Among 9 tungsten-doped crystals that contain nitrogen, one with a change in volume per atom of 0.913 % is sought, within 0.060 %. The change in volume per atom comes from PBEsol runs in VASP 6.6.1, one candidate after the other. From earlier calculations, the distance to the site's neighbours is known for every candidate:

```
candidate  crystal structure                                                              defect  mean distance to neighbours (Å)
Nb3CN2                 P-6m2                                           W-doped, cell of 24 atoms                           2.2018
HfTi2CN2               P-3m1                                           W-doped, cell of 24 atoms                           2.1956
Nb2Cr2CN                P4mm                                           W-doped, cell of 24 atoms                           2.1603
TaMoN2                 P-3m1                                           W-doped, cell of 36 atoms                           2.1694
NbCrN                 P4/nmm                                           W-doped, cell of 24 atoms                           2.1431
ZrHfN2                P4/mmm  W-doped, −0.8% biaxial strain in the (001) plane, cell of 32 atoms                           2.2326
VRuCN                   P3m1                                           W-doped, cell of 32 atoms                           2.0724
TaNbN                   P3m1                                           W-doped, cell of 27 atoms                           2.1451
TaNb2N3                P-6m2                                           W-doped, cell of 24 atoms                           2.1877
```

Earlier results for tungsten-doped crystals that contain nitrogen suggest that a larger distance to the site's neighbours usually comes with a smaller change in volume per atom. The search uses this.

For W-doped Nb2Cr2CN, the first candidate, the change in volume per atom comes out as −0.707 %. The result falls short of the target, so a crystal with a smaller distance to the site's neighbours follows. W-doped VRuCN, with 2.0724 Å, gives 1.277 %. The last result is too high. A larger distance to the site's neighbours points to W-doped NbCrN (2.1431 Å), which gives −0.551 %. The search ends here without a match. Going by the results so far and the search rule, the wanted crystal should have a distance to the site's neighbours between 2.0724 Å and 2.1431 Å. None of the untried candidates falls in that range. The closest result was that of W-doped VRuCN, at 1.277 %.